At which biaxial strain in the (0001) plane does the volume per atom of W2Mo2Te5Se3 (P3m1) come to 22.925 Å³, within 0.060 Å³? This is answered by rev-vdW-DF2 calculations carried out in VASP 6.6.1. Calculations can be carried out only at -1.6, -0.8, 0, +0.8 and +1.6 %.

At +1.6 %, a value of 24.038 Å³ is obtained. It is known that stretching a crystal usually gives it more volume. With the current value too high, +0.8 % was therefore chosen next, and 23.750 Å³ was obtained. Linear estimation from the last two runs gives about -1.49 %. The run is made at -1.6 %, the closest available, with the result 22.902 Å³. This is within the tolerance, and the search ends.